## Setting the surface energy of TiNiSi (half-Heusler) by varying the thickness of a film with (110) faces

At what thickness of a film with (110) faces does the surface energy of TiNiSi (half-Heusler) reach 2.147 J/m², to within 0.007 J/m²? We answer this with PET-OMat-S calculations in UPET 0.3.1. Since calculations could be done at 3.9, 5.9, 7.9 and 9.9 Å only, the question must be answered among these values.

Starting at 7.9 Å, we find 2.275 J/m². This is too high, and a single run does not tell us which way to move, so a second run is made at 3.9 Å. It gives 2.144 J/m². We have thus reached 2.147 J/m² within the tolerance, and the search finishes here.